The aim is to find the share of Nb replaced by Ta at which Nb (bcc) has a bulk modulus of 191.1 GPa, within 1.0 GPa. The runs use PBE in VASP. The possible settings are 0, 25, 50, 75 and 100 %. Values between them were not calculated.

A first calculation at 50 % yields 183.5 GPa.
The value is too low. With only one run, the direction is unclear. A run at 100 % gives 197.4 GPa.
By a linear estimate, the target lies at about 77 %. The run is made at 75 %, the nearest possible setting. It yields 191.7 GPa.
The result lies within the tolerance. No further runs were needed.